This search covers 11 crystals of two elements and targets a bulk modulus of 219.50 GPa within 6.00 GPa. The bulk modulus is calculated for each candidate in turn, with AM05 in VASP. Earlier calculations give the volume per atom of each candidate, listed below.

```
candidate,volume per atom (Å³)
ZrRu (CsCl type),16.8
HfRu (CsCl type),16.4
FeCo (CsCl type),10.9
TiRu (CsCl type),14.1
CuPd (CsCl type),13.0
BAs (zinc blende),13.6
SiGe (zinc blende),21.5
TiAs (rock salt),16.8
MgS (rock salt),17.4
LiHg (CsCl type),17.7
NbMo (CsCl type),16.2
```

For crystals of two elements, earlier results suggest that the bulk modulus is mostly lower where the volume per atom is larger, and the search follows this trend.

1. The first candidate is ZrRu, with a bulk modulus of 198.60 GPa.
2. Since the value falls short, we try NbMo, whose volume per atom is smaller at 16.2 Å³. It gives 234.01 GPa.
3. To bring the value down, the search moves to a larger volume per atom and takes HfRu (16.4 Å³), which gives 217.14 GPa.

This crystal is the one we were looking for, and the search ends here after three runs.